# Screening of crystals of three elements with respect to mean nearest-neighbour distance

Among 9 crystals of three elements, the one with a mean nearest-neighbour distance of 2.2508 Å, within 0.0300 Å, was sought. The mean nearest-neighbour distance was calculated for one candidate at a time at the PET-MAD-S 1.6 level with UPET 0.3.1. For each candidate, the mean atomic mass is already known and is given in the table below.

<table>
<tr><th>candidate</th><th>structure</th><th>mean atomic mass (u)</th></tr>
<tr><td>GaIn3S4</td><td>Cmmm</td><td>67.80</td></tr>
<tr><td>GaInSb2</td><td>Ima2</td><td>107.02</td></tr>
<tr><td>In2CN</td><td>P4/mmm</td><td>63.91</td></tr>
<tr><td>Al3GaO6</td><td>R-3</td><td>24.67</td></tr>
<tr><td>ZnSnN2</td><td>R3m</td><td>53.03</td></tr>
<tr><td>Ga2BP3</td><td>Cc</td><td>40.53</td></tr>
<tr><td>LaIn5Ir</td><td>P4/mmm</td><td>129.32</td></tr>
<tr><td>Na6BiN</td><td>P-6m2</td><td>45.12</td></tr>
<tr><td>Ga5InAs6</td><td>Cm</td><td>76.08</td></tr>
</table>

Earlier results for crystals of three elements show that those with a higher mean atomic mass mostly have a larger mean nearest-neighbour distance. This trend was used to guide the choice of candidates.

The search was started with Na6BiN, giving 2.6845 Å. The result lay above the target. Accordingly, a candidate with a lower mean atomic mass was selected, namely Al3GaO6 (24.67 u), which gave 1.8660 Å. According to a linear estimate, the target corresponded to a mean atomic mass of about 34.28 u. The next candidate was Ga2BP3 (40.53 u), which gave 2.1075 Å. The search was ended without a match after three runs. From the results obtained and the rule used to guide the search, the wanted crystal would be expected to have a mean atomic mass between 40.53 u and 45.12 u, but none of the untried candidates falls within this interval. The closest value was found for Ga2BP3, at 2.1075 Å.